### Locating the pressure that yields a desired volume per atom for YNi2B2C (I4/mmm)

This section locates the pressure at which the calculated volume per atom of YNi2B2C (I4/mmm) equals 10.11 Å³, within 0.04 Å³. All runs use PBE in Quantum ESPRESSO 7.5. Runs can be carried out only at 0, 5, 10 and 15 GPa, with no intermediate settings.

The first run, at 0 GPa, gives 10.88 Å³. The value obtained so far is too high. It is known that pressure lowers the volume per atom, so the search moves to 10 GPa and obtains 10.37 Å³. A linear estimate from the last two points places the target near 15.1 GPa. We run the closest setting, 15 GPa, and obtain 10.14 Å³. No further adjustment is required, as this result meets the tolerance.

The table below summarizes every run in chronological order.

| pressure (GPa) | volume per atom (Å³) |
|---|---|
| 0 | 10.88 |
| 10 | 10.37 |
| 15 | 10.14 |